## Screening crystals of space group P3m1 that contain tellurium by formation energy

Which of 10 crystals of space group P3m1 that contain tellurium has a formation energy of -0.482 eV/atom, within 0.010 eV/atom? We calculate the formation energy for one candidate at a time, using PET-OMAD-S in UPET 0.3.1. The table below gives the mean atomic mass of each candidate, which is known in advance.

```
candidate   mean atomic mass (u)
ZnCdHgTe3                    127
Ge3TeSeS                      76
MgZn2CdTe4                    97
Cd4Te2SeS                    102
Cd2TeSe                      108
Hg2TeSe                      152
Zn2TeSe                       84
MgHgTe2                      120
Mg4Te3Se                      70
Zn4Te2SeS                     78
```

We can make use of earlier results for crystals of space group P3m1 that contain tellurium. In those, the mean atomic mass and the formation energy mostly rise together, so a higher mean atomic mass points to a higher formation energy.

Our first calculation is for Cd4Te2SeS. The formation energy is -0.457 eV/atom. That is too high, so next we pick a crystal with a lower mean atomic mass: MgZn2CdTe4, at 97 u. It gives -0.482 eV/atom. MgZn2CdTe4 meets the target with -0.482 eV/atom. The search ends after two runs.